# The band gap of crystals that contain bismuth: a search for a target value

Out of 13 crystals that contain bismuth, we look for a crystal whose band gap comes to 0.722 eV, allowing 0.090 eV. Its band gap is computed candidate by candidate with r2SCAN+rVV10 in the unnamed code.

Each candidate's volume per atom is available from earlier calculations, and the table that follows sets these values side by side.

\begin{tabular}{lr}
\hline
candidate & volume per atom (Å³) \\
\hline
Y3BiSe2O4 (Amm2) & 17.576 \\
SiPbBi2 (R3m) & 34.175 \\
YBi3Se2O4 (Amm2) & 18.049 \\
GeBi3SbS7 (P3m1) & 24.676 \\
Ca4Bi2O (I4/mmm) & 26.089 \\
Bi2SeO2 (I4/mmm) & 18.335 \\
BiSb3Te2Se4 (Cm) & 29.488 \\
Ge2BiSbTe5 (R3m) & 31.070 \\
Bi4Te3 (R-3m) & 34.866 \\
Sc3BiTe2Se4 (Cm) & 27.267 \\
KHf2BiO6 (I-42m) & 13.384 \\
CuAuSn6Bi2 (C2) & 25.415 \\
LaBiSe2O (P4/nmm) & 24.875 \\
\hline
\end{tabular}

Earlier results for crystals that contain bismuth show that those with a larger volume per atom mostly have a smaller band gap. This trend guides the choice of which candidate to try next.

Our first calculation is for Sc3BiTe2Se4, and it returns a band gap of 1.120 eV.

Since the value lies above the target, we turn to a crystal with a larger volume per atom, namely Ge2BiSbTe5 with 31.070 Å³, and obtain 0.289 eV.

A linear estimate from the last two results places the target at a volume per atom of roughly 29.088 Å³. Among those left, BiSb3Te2Se4, with 29.488 Å³, is nearest, and its result is 0.491 eV.

The results gathered so far, read alongside the rule that steered the search, point to a volume per atom somewhere between 27.267 Å³ and 29.488 Å³ for the crystal we are looking for. None of the remaining candidates lies in that range, so the search stops here. Of all the crystals computed, BiSb3Te2Se4 came nearest, at 0.491 eV.